## Searching crystals that contain mercury for a wanted volume per atom

Among 13 crystals that contain mercury, we looked for one with a volume per atom of 26.8 Å³, within 0.7 Å³. The volume per atom was calculated with PBEsol in the unnamed code, candidate by candidate. The mean atomic mass did not need calculating. It was known for all candidates, as follows.

| candidate | mean atomic mass (u) |
|---|---|
| Zn2HgO3 (R-3m) | 63.22 |
| MgCdHg3Se5 (Imm2) | 113.33 |
| Mg2Cd2HgTe3Se2 (C2) | 101.48 |
| MgHg3SO3 (P3m1) | 88.27 |
| Mg2ZnHgS4 (Cm) | 55.35 |
| LuHg (CsCl type) | 187.78 |
| CdHgC2N4 (P-3m1) | 49.13 |
| MgZnHgTe3 (Cm) | 112.18 |
| Hg2TeS (R-3m) | 140.21 |
| HgPb3S4 (P-43m) | 118.80 |
| Ag2HgSnSe4 (I-42m) | 106.37 |
| Cd3HgS4 (P3m1) | 83.26 |
| HgPb3Se4 (R-3m) | 142.26 |

Earlier results for crystals that contain mercury showed a pattern. Those with a higher mean atomic mass mostly had a larger volume per atom. This guided the choice. A first calculation on HgPb3S4 gave a volume per atom of 32.3 Å³. Too high. The next candidate needed a lower mean atomic mass. MgHg3SO3 had 88.27 u and gave 18.3 Å³. The linear estimate gave a mean atomic mass of about 106.81 u. Ag2HgSnSe4, at 106.37 u, was the nearest candidate left. Its result was 27.3 Å³. The crystal matched the target. We stopped here.